Finding the share of Al replaced by Ga that gives Al2O3 (R-3c) a chosen mean nearest-neighbour distance

Calculations with PBEsol in VASP 6.6.1 are used to answer one question: at which share of Al replaced by Ga does Al2O3 (R-3c) reach a mean nearest-neighbour distance of 1.8826 Å, within 0.0040 Å? The available settings are limited to 0, 25, 50, 75 and 100 %. Other settings cannot be computed.

The first run, at 0 %, gives 1.8617 Å. The opening run, at one extreme of the settings, fell short of the target. Because of this, only settings on one side are left. We try 25 % next and obtain 1.8731 Å.

Following the straight line through the last two runs leads to about 46 %. So the next run is at 50 %, which yields 1.8852 Å. That value is near enough to the target, so we stop after three runs.